## Finding the biaxial strain in the (001) plane that gives TiWO4 (C2/m) a desired density

Using VASP 6.6.1 with PBE, we looked for the biaxial strain in the (001) plane at which TiWO4 (C2/m) attains a density of 7.068 g/cm³, accepting results within 0.008 g/cm³. Runs are available at -1.5, -1, -0.5 and 0 % and at no other settings.

A first run at -0.5 % returns 6.960 g/cm³. The value so far is too low. Since stretching a crystal usually lowers its density, the next run moved to -1 %, which gave 7.010 g/cm³.

From a straight line through the last pair of results, the target should be reached near -1.58 %. The nearest setting available to us is -1.5 %, and it yields 7.062 g/cm³. This is within the tolerance of the target value, so the search ends here after three runs.